### Biaxial strain in the (001) plane required for a given band gap of Si2GeO6 (C2)

Calculations with r2SCAN, carried out in VASP, are used to find the biaxial strain in the (001) plane that brings the band gap of Si2GeO6 (C2) to 5.236 eV, within 0.007 eV. The geometries used here come from an earlier relaxation with PBEsol. Calculations are available only at the following settings: 0, +1, +2 and +3 %.

The search begins at 0 %, with a result of 5.256 eV. Too high a value at the very first setting, which lies at one end of the range, leaves settings on one side only. Of these, +1 % is tried next and gives 5.221 eV. The target of 5.236 eV lies between the results for the neighbouring settings 0 % and +1 %, but neither result is within the tolerance. The closest is +1 %, with 5.221 eV. A straight line between the two results reaches the target at about +0.6 %.